## Selecting a crystal by maximum zone-centre phonon frequency without LO shift from among crystals of space group I4/mmm that contain arsenic

The aim is to find, among 8 crystals of space group I4/mmm that contain arsenic, one with a maximum zone-centre phonon frequency without LO shift of 290.58 cm⁻¹ within 6.00 cm⁻¹. Candidates are calculated one by one using SevenNet-l3i5 in SevenNet.

Values of mean nearest-neighbour distance from earlier calculations are available for all candidates:

| candidate | mean nearest-neighbour distance (Å) |
|---|---|
| Sr4As2O | 2.76 |
| BaMo2As2 | 2.75 |
| BaYAs | 2.98 |
| BaCaAs | 3.09 |
| CaPd2As2 | 2.68 |
| BaSrAs | 3.24 |
| La2AsO2 | 2.58 |
| BaMgAs | 2.85 |

Earlier results for crystals of space group I4/mmm that contain arsenic show that those with a larger mean nearest-neighbour distance mostly have a lower maximum zone-centre phonon frequency without LO shift, and this guides the choice of the next candidate. For the first candidate, Sr4As2O, the result is 325.57 cm⁻¹. As the value exceeds the target, a crystal with a larger mean nearest-neighbour distance is chosen next. This is BaMgAs, at 2.85 Å, and the result is 293.62 cm⁻¹. As this falls within the tolerance, the search ends with this crystal after two runs.